Target: a minimum direct gap of 1.178 eV for CaMg2Sb2 (P-3m1), within 0.030 eV. Setting to vary: biaxial strain in the (0001) plane. Each value is calculated with PBEsol in GPAW. The setting is limited to a fixed set. It can take 0, +1, +2 and +3 %, and nothing in between.

At 0 %, the first run gives 1.401 eV.
The first run used the setting at one end of the range, and its value came out too high. Only settings on one side remain, so +1 % is next. It gives 1.196 eV.
The result lies within the tolerance, so the search is over.